Finding the biaxial strain in its plane that gives WMoTeS3 (single layer) the wanted minimum direct gap

For WMoTeS3 (single layer), the minimum direct gap should come to 1.454 eV, within 0.005 eV, and the task is to find the biaxial strain in its plane that does this. Calculations are made with PBEsol in VASP 6.6.1. For reference, the settings that can be run are 0, +0.8, +1.6 and +3.2 %. Values in between cannot be computed directly.

At 0 % the result is 1.464 eV. The starting point was the extreme setting, and the value it produced was too high. Because no setting lies further out, the remaining candidates are all on one side. Running +1.6 % gives 1.392 eV. The target lies between the results at 0 % and +1.6 %, so the next run is at +0.8 %, between them. It gives 1.440 eV. Between 0 % and +0.8 % the result passes the target of 1.454 eV, but neither of these two neighbouring settings lands within the tolerance. The nearest result is 1.464 eV, from 0 %. A straight-line estimate puts the target at about +0.33 %.